The aim is the biaxial strain in the (0001) plane giving BaSrTi2O6 (R3m) a minimum direct gap of 1.975 eV, within 0.010 eV, found by PBEsol+SOC calculations in the unnamed code. The computed data cover only the settings -2, -1, 0, +1 and +2 %.

Run one, at 0 %, gives 2.118 eV. This is too high, and the direction is not yet known, so a second run is made at +1 %, giving 2.178 eV. A straight line through the last two runs reaches the target at about -2.4 %, and the nearest available setting, -2 %, gives 1.976 eV. The result matches the target of 1.975 eV within the tolerance, so the search ends after three runs.